The longitudinal speed of sound of Ga6Sb5As (Cm) depends on the share of Ga replaced by In. We look for the setting that gives 3.467 km/s, within 0.005 km/s. Each run uses PET-OMat-S in UPET. We can run the calculation only at 16.7, 50, 83.3 and 100 %.

Run one uses 50 % and yields 3.652 km/s.

The value is too high. One run does not show which way to go, so we try 100 %. It gives 3.454 km/s.

The target falls between the runs at 50 % and 100 %. We test 83.3 % in between. The result is 3.466 km/s.

This is close enough. We end the search here.

Between the runs, exactly 3.467 km/s lies at about 83.1 %.